The question addressed was which of 15 crystals of space group C2/m would have a volume per atom of 16.35 Å³ with a tolerance of 0.60 Å³. Calculations with PBEsol in GPAW 26.7.0 were performed on one candidate at a time. The table below gives the known mean atomic mass of each candidate.

<table>
<tr><th>candidate</th><th>mean atomic mass (u)</th></tr>
<tr><td>Ba3Ta4Pb3S16</td><td>87.3</td></tr>
<tr><td>Zr2W3Si4</td><td>94.0</td></tr>
<tr><td>MgZn2CdSn2O8</td><td>45.2</td></tr>
<tr><td>Al8Si3C3</td><td>24.0</td></tr>
<tr><td>Zr3MoC4</td><td>52.2</td></tr>
<tr><td>ZnSnO2</td><td>54.0</td></tr>
<tr><td>Sc5Al2N7</td><td>26.9</td></tr>
<tr><td>ScAlCu2O4</td><td>32.9</td></tr>
<tr><td>RbAuBr3</td><td>104.4</td></tr>
<tr><td>NbAl</td><td>59.9</td></tr>
<tr><td>Ge3Sn</td><td>84.1</td></tr>
<tr><td>Hf3SiSe8</td><td>99.6</td></tr>
<tr><td>ZnCd2O3</td><td>56.4</td></tr>
<tr><td>Ta2W3</td><td>182.7</td></tr>
<tr><td>AgAu4</td><td>179.2</td></tr>
</table>

In earlier results for crystals of space group C2/m, crystals whose mean atomic mass was higher mostly also had a larger volume per atom. Candidates were chosen with this in mind.

For AgAu4, the first candidate, the calculated volume per atom was 17.14 Å³.

To lower the result, a candidate with a lower mean atomic mass was selected, namely RbAuBr3 (104.4 u). It gave 32.41 Å³.

The outcome for RbAuBr3 did not follow the rule of thumb, showing that the mean atomic mass was only a partial guide, and the search continued. As the value exceeded the target, the next candidate was Al8Si3C3, whose mean atomic mass was lower at 24.0 u. The result was 15.51 Å³.

A straight line through the last two results put the target at a mean atomic mass of about 28.0 u. Of the candidates left, Sc5Al2N7 came nearest, at 26.9 u, and it gave 10.40 Å³.

For Sc5Al2N7, the result moved in the wrong direction, so the mean atomic mass alone did not determine the outcome. To raise the result, a candidate with a higher mean atomic mass was selected, namely NbAl (59.9 u). It gave 16.64 Å³.

With this result the search was complete, as the crystal met the target.